Adjusting share of Al replaced by In to reach a chosen lattice parameter a for Al2NiCu (P4/mmm)

For Al2NiCu (P4/mmm), at which share of Al replaced by In does the lattice parameter a come to 3.1450 Å within 0.0100 Å? This is settled by PBE calculations in VASP 6.6.1. We can run at 0, 25, 50, 75 and 100 % and at no other settings.

The first run, at 50 %, gives 3.0701 Å. As the value is too low and a single run gives no direction, the next run is at 100 %. It comes out at 3.2213 Å.

The last two runs, joined by a straight line, point to roughly 75 %. Running at 75 %, the nearest available, gives 3.1402 Å. Inside the tolerance, so no further runs are needed. Three runs in all.

The runs above are tabulated here in the sequence they were done.

```
share replaced (%)   a (Å)
50                  3.0701
100                 3.2213
75                  3.1402
```